# Picking a crystal from crystals of space group I4_1/a that contain oxygen by its lattice parameter a

Which of 9 crystals of space group I4_1/a that contain oxygen has a lattice parameter a of 5.1277 Å, within 0.0200 Å? We calculate the lattice parameter a one candidate at a time with LDA in SIESTA. Here are the candidates with their known mean atomic masses:

| candidate | mean atomic mass (u) |
|---|---|
| CdCu2O4 | 43.4 |
| Cu2PdO4 | 42.5 |
| GeSnO4 | 42.6 |
| Cu2PtO4 | 55.2 |
| CaMoO4 | 33.3 |
| NiCu2O4 | 35.7 |
| SrMoO4 | 41.3 |
| ZrTiO4 | 33.8 |
| ZnCu2O4 | 36.6 |

We choose candidates with one rule in mind: in earlier results for crystals of space group I4_1/a that contain oxygen, those with a higher mean atomic mass mostly had a larger lattice parameter a.

First up is Cu2PdO4, which gives 5.2649 Å. The last value is too high. A lower mean atomic mass points to ZnCu2O4, at 36.6 u, which gives 5.2638 Å. That result is too high, so a crystal with a lower mean atomic mass comes next: CaMoO4, whose mean atomic mass is 33.3 u. It gives 5.1370 Å. That matches the target within the tolerance. This crystal is the one we were looking for.